The biaxial strain in the (001) plane at which the volume per atom of BaO2 (I4/mmm) attains 16.441 Å³, within 0.060 Å³, was located by means of PBEsol calculations in VASP. Runs are available at -2.4, -1.2, 0, +1.2 and +2.4 % and at no other settings.

The first calculation, at 0 %, gave 16.023 Å³.
The next setting, +1.2 %, was selected on physical grounds: the value so far was too low, and stretching a crystal usually gives it more volume. This run gave 16.312 Å³.
The last step moved in the right direction but not far enough, so the next calculation was made further on, at +2.4 %. It gave 16.606 Å³.
Although the target of 16.441 Å³ is bracketed by the results for +1.2 % and +2.4 %, two neighbouring settings, neither lies within the tolerance, so the search stops without a match. The closest result is 16.312 Å³, obtained with +1.2 %. Interpolating linearly, the target would be reached at roughly +1.7 %.